The question in this section is which of 9 crystals that contain chlorine has an effective electron mass of 0.430 mₑ, to within 0.009 mₑ. The effective electron mass was calculated one candidate at a time with r2SCAN+D3(BJ) in GPAW. Prior to the calculations reported here, each structure was relaxed with PBEsol. The following table shows the band gap of each candidate, which was obtained in earlier calculations.

```
candidate           band gap (eV)
K2BrCl (P4/mmm)              5.44
Cu4I3Cl (P-43m)              1.41
Cs2Ge2Br3Cl3 (Cm)            0.97
CsKInAgCl6 (F-43m)           1.42
K4Br3Cl (Pm-3m)              5.29
Cu4BrCl3 (P3m1)              1.02
K4BrCl3 (Pm-3m)              5.65
KCl (rock salt)              5.95
SrCl2 (fluorite)             5.99
```

In earlier results for crystals that contain chlorine, the band gap and the effective electron mass mostly rise together, with a larger band gap going with a larger effective electron mass, and this guided the choice. For the first candidate, CsKInAgCl6, the effective electron mass is 0.296 mₑ. The result falls short of the target, so K4Br3Cl was chosen for its larger band gap (5.29 eV). It gives 0.401 mₑ. As this is too low, a crystal with a larger band gap was needed, and K4BrCl3, at 5.65 eV, gives 0.431 mₑ. This is within the tolerance, so this crystal is the one that was being looked for.